Calculations with PET-OMat-S in UPET determine at which share of Al replaced by Ga the formation energy of YAl2N3 (Cmc2_1) comes to -0.8305 eV/atom within 0.0300 eV/atom. The available settings are limited to 0, 25, 50, 75 and 100 %.

A first run at 50 % gives a value of -1.1606 eV/atom. The result lies below the target, so we probe 100 % to see which way the value moves. This run gives -0.8384 eV/atom. The result meets the target of -0.8305 eV/atom within the tolerance, so the search stops after two runs.